We set out to find which strain along [001] under uniaxial stress gives TiMo2SnSe8 (C2/m) a density of 5.839 g/cm³, within 0.004 g/cm³, by calculating with PET-MAD-S 1.6 in UPET 0.3.1. The calculations can only be run at a fixed set of settings, however: -3, -2, -1 and 0 %.

We begin at −2 %, which yields 5.870 g/cm³.

At this point the value is too high. It is well established that stretching a crystal usually lowers its density, so −1 % is the sensible next step. It gives 5.841 g/cm³. Close enough to the target of 5.839 g/cm³, that result ends the search.